For Sr3Zr2Nb2O12 (R-3m), the density should reach 4.94 g/cm³, give or take 0.03 g/cm³. The setting varied is the share of Sr replaced by Ba, and each run uses SevenNet-l3i5 in SevenNet 0.13.0. Runs are available only at the following settings: 0, 33.3, 66.7 and 100 %.

The first run, at 100 %, gives 5.62 g/cm³. Since the first value, taken at one end of the available settings, was too high, the remaining candidates all lie on a single side. Next comes 33.3 %, and it gives 5.16 g/cm³.

A linear estimate from the last two runs points to about 1 %. The run is made at 0 %, the nearest available setting, and yields 4.94 g/cm³. That is within the tolerance, so the search ends here.